Which of the crystals that contain palladium has the wanted Fermi velocity

Among 10 crystals that contain palladium, one with a Fermi velocity of 5.860 ×10⁵ m/s is sought, within 0.200 ×10⁵ m/s. The Fermi velocity comes from PBEsol runs in VASP, one candidate after the other. Each candidate's volume per atom is already known from earlier calculations, as listed below.

<table>
<tr><th>candidate</th><th>structure</th><th>volume per atom (Å³)</th></tr>
<tr><td>PdPt</td><td>CsCl type</td><td>14.866</td></tr>
<tr><td>Pd2BiSb</td><td>P-6m2</td><td>21.169</td></tr>
<tr><td>InNiPdSn</td><td>P3m1</td><td>19.617</td></tr>
<tr><td>AlGaCoPd</td><td>P4mm</td><td>12.789</td></tr>
<tr><td>AlCuPd2</td><td>Heusler</td><td>13.411</td></tr>
<tr><td>ScAlPd2</td><td>Heusler</td><td>15.676</td></tr>
<tr><td>ZnPd2Bi</td><td>Heusler</td><td>17.186</td></tr>
<tr><td>TiPd2Sn</td><td>Heusler</td><td>16.230</td></tr>
<tr><td>Mn3Pd</td><td>Cu3Au type</td><td>11.436</td></tr>
<tr><td>MnPdTe2</td><td>P-3m1</td><td>20.993</td></tr>
</table>

Earlier results for crystals that contain palladium show that those with a larger volume per atom mostly have a higher Fermi velocity. This guides the choice of candidate.

1. For Pd2BiSb, the first candidate, the Fermi velocity comes out as 7.814 ×10⁵ m/s.
2. That is too high, so the next candidate has a smaller volume per atom: TiPd2Sn, at 16.230 Å³. It gives 3.379 ×10⁵ m/s.
3. A linear estimate from the last two results gives a volume per atom of about 18.993 Å³. The closest remaining candidate is InNiPdSn, with 19.617 Å³. It gives 5.744 ×10⁵ m/s.

This crystal meets the target of 5.860 ×10⁵ m/s, and the search ends after three runs.